Worked exercise: using PBEsol in VASP, determine the biaxial strain in the (0001) plane for which the density of Ti (hcp) equals 4.849 g/cm³ to within 0.010 g/cm³. The settings at which a run can be made are -3.6, -2.4, -1.2 and 0 %, and none besides.

The opening run is made at 0 %, and it returns 4.780 g/cm³. Our value is too low at this stage. Since stretching a crystal usually lowers its density, the next setting to try is -2.4 %, and it gives 4.911 g/cm³. Drawing a straight line through the two most recent results, we expect the target near -1.3 %. We therefore run at -1.2 %, the closest setting to hand, and obtain 4.846 g/cm³. That result is close enough to the target of 4.849 g/cm³, and the search ends after three runs.

Below, the runs just described are set out in the order in which they were carried out.

\begin{tabular}{lr}
\hline
strain (\%) & density (g/cm³) \\
\hline
0 & 4.780 \\
-2.4 & 4.911 \\
-1.2 & 4.846 \\
\hline
\end{tabular}